Among 10 films that contain manganese, a crystal with a surface energy of 1.5 J/m², within 0.1 J/m², was sought. Candidates were calculated one after another using SevenNet-0 in SevenNet 0.13.0. The following values of mean nearest-neighbour distance, one per candidate, came from earlier calculations.

| candidate | crystal structure | film | mean nearest-neighbour distance (Å) |
|---|---|---|---|
| MnAlInCu(110) | P4mm | 6.3 Å | 2.59 |
| MnGaCo2(110) | Heusler | 6.0 Å | 2.44 |
| MnFe2NiPt2(110) | P4/mmm | 3.8 Å | 2.46 |
| MnRh(110) | CsCl type | 8.5 Å | 2.58 |
| MnRhSb(110) | half-Heusler | 8.5 Å | 2.61 |
| MnSi(001) | P2_13 | 6.8 Å | 2.33 |
| MnCo2Si(110) | Heusler | 5.9 Å | 2.37 |
| MnB2(11-20) | P6/mmm | 6.0 Å | 1.87 |
| LaMnAs(100) | P4/nmm | 10.0 Å | 2.65 |
| MnCo(11-20) | WC type | 7.3 Å | 2.42 |

The choice was guided by earlier results for films that contain manganese: in most of them, a larger mean nearest-neighbour distance came with a lower surface energy.

1. The first candidate was MnCo(11-20), with a surface energy of 2.2 J/m².
2. The value was too high. The search moved to a larger mean nearest-neighbour distance with LaMnAs(100) (2.65 Å), which gave 0.8 J/m².
3. A straight line through the last two results put the target at a mean nearest-neighbour distance of about 2.54 Å. Of the remaining candidates, MnRh(110) came nearest, with 2.58 Å, and it gave 1.5 J/m².

With a result within the tolerance around the target of 1.5 J/m², this crystal was taken as the match after three runs.